### HfPtSi2 (Pmn2_1): search over biaxial strain in the (100) plane for a target density

I want to find the biaxial strain in the (100) plane at which the density of HfPtSi2 (Pmn2_1) reaches 11.045 g/cm³, within 0.030 g/cm³, using PET-OMat-S calculations in UPET 0.3.1. For this, I am restricted to runs at -3, -1.5, 0, +1.5 and +3 %.

First setting tried: 0 %. Result: 11.379 g/cm³. Result is too high. From physics, stretching a crystal usually lowers its density. Next I ran +3 %, and it gave 11.062 g/cm³. This is within tolerance, so the search ends after two runs.